Biaxial strain in the (110) plane at which MgGa2GeN4 (I-4) attains the wanted mean nearest-neighbour distance

For MgGa2GeN4 (I-4), the biaxial strain in the (110) plane giving a mean nearest-neighbour distance of 1.9394 Å within 0.0020 Å is located with PET-MAD-S 1.6 calculations in UPET 0.3.1. The settings available for runs are limited to -1.5, 0, +1.5 and +3 %.

At 0 %, a value of 1.9166 Å is obtained. It is known that stretching a crystal usually moves its atoms apart. With the current value too low, +1.5 % was therefore chosen next, and 1.9274 Å was obtained. A straight line through the last two runs reaches the target at about +3.2 %. The nearest available setting is +3 %, which gives 1.9382 Å. The target of 1.9394 Å is thus met within the tolerance, and the search is concluded after three runs.